We ask which of 10 crystals of four elements has a density of 8.140 g/cm³, within 0.200 g/cm³. We compute the density for one candidate at a time with PBE in VASP.

The table below lists the known mean atomic mass of each candidate.

```
candidate	structure	mean atomic mass (u)
Al2Ga2As3N	C2	54.02
CoMoSiGe	Pmm2	63.90
ZrHfPb2O6	P4/mmm	78.01
ScTaInC	P-3m1	88.18
Li2ScTaSe4	P2/m	69.46
CaLa2TiO6	R-3	46.18
LaYRu6B4	P6/mmm	73.12
Cs2AlAgI6	P4/mmm	116.21
TaNbMoP3	P3m1	77.12
Mg4Al6SO12	I-43m	21.01
```

Earlier results for crystals of four elements show that a higher mean atomic mass mostly goes with a higher density. This trend guides the choice of candidates.

The first candidate is CaLa2TiO6. Its density comes out as 5.496 g/cm³. The value lies below the target, so we move to a higher mean atomic mass. TaNbMoP3 has 77.12 u and gives 8.277 g/cm³. The search is complete after two runs, as this crystal meets the target within the tolerance.